Reaching a target electron affinity in SiGe3 (P6_3mc) by adjusting the thickness of a hydrogen-capped film with (10-10) faces

The question is at which thickness of a hydrogen-capped film with (10-10) faces the electron affinity of SiGe3 (P6_3mc) reaches 3.684 eV, within 0.030 eV. Calculations with LDA in GPAW are used to answer it. Runs can be carried out at 3.4, 6.8, 10.2 and 13.6 Å, and at no other setting.

A first run at 3.4 Å gives 3.327 eV.

The opening run, at an outermost setting, returned a value below the target. All remaining candidates lie on one side of it. The search continues with 6.8 Å, which gives 3.680 eV.

This result is within the tolerance. No further run is needed.